Finding the pressure at which the maximum atomic spin moment of Fe5Ni2Pt3 (P4/mmm) is 2.978 μB, within 0.004 μB, took several TPSS calculations in Quantum ESPRESSO 7.5, which I describe below. The crystal structures themselves had been relaxed beforehand with PBEsol. Bear in mind that the calculations can be set up at 0, 2.5, 5 and 10 GPa and at no other settings.

The first setting was 2.5 GPa, with a result of 2.953 μB. It was too low, and without a second point I had no idea which way to go, so I ran 0 GPa as well, giving 2.976 μB. Since this lies within the tolerance, the search was complete after two runs.